**Finding the strain along [001] under uniaxial stress that gives Zr3N2O3 (Cmcm) a chosen uniaxial stress**

For Zr3N2O3 (Cmcm), the uniaxial stress should reach 1.314 GPa, within 0.200 GPa. The task is to find the strain along [001] under uniaxial stress at which this happens. Each run is a PBEsol calculation in SIESTA 5.4.2. We were limited to runs at -1, -0.5, +0.5 and +1 %.

A first run is made at +1 %. It gives 2.414 GPa. So far the result is too high. Since more stretching needs more tensile stress, the next setting should be −0.5 %. The run with −0.5 % gives −1.232 GPa. A straight line through the last two runs reaches the target at about +0.55 %. The nearest available setting is +0.5 %. It gives 1.205 GPa. The target of 1.314 GPa is met within the tolerance. The search took three runs.